For AlGaInP3 (Imm2), the biaxial strain in the (001) plane giving a minimum direct gap of 1.180 eV, to within 0.010 eV, was sought through a series of calculations with PBE+D3(BJ) in GPAW. The crystal structures had been relaxed beforehand with PBE. Only the settings -1.5, 0, +1.5 and +3 % were open to calculation.

A first calculation at 0 % yielded 1.408 eV. The result exceeded the target, but one run alone did not indicate the direction. A second run at +3 % gave 1.179 eV.

The target of 1.180 eV was thereby met within the tolerance, and the search ended after two runs. Interpolated between the runs, 1.180 eV itself would have been obtained at about +2.99 %.